Our aim was to tune the biaxial strain in the (001) plane until the mean nearest-neighbour distance of CdSe (zinc blende) came within 0.001 Å of 2.635 Å. All runs were done in VASP 6.6.1 with PBEsol. Only the settings -1, -0.5, 0, +0.5 and +1 % were possible for the runs.

At 0 %, the result is 2.637 Å.

Since stretching a crystal usually moves its atoms apart and our value was too high, it made sense to try -0.5 % next. That run gave 2.635 Å.

That is within the tolerance, so the search stops here.